Target: a volume per atom of 11.99 Å³ for SrMnFeBiO6 (R3), tolerance 0.02 Å³. Variable: strain along [0001] under uniaxial stress. Calculations: PET-OMat-S in UPET 0.3.1. The set of permitted settings is -4.5, -3, -1.5 and 0 %. Runs outside this set are not possible.

The first run, at 0 %, gives 12.11 Å³. Value so far: too high. Known behaviour: stretching a crystal usually gives it more volume. Next setting: -1.5 %, result 11.99 Å³. The target of 11.99 Å³ is met within tolerance, and the search stops here.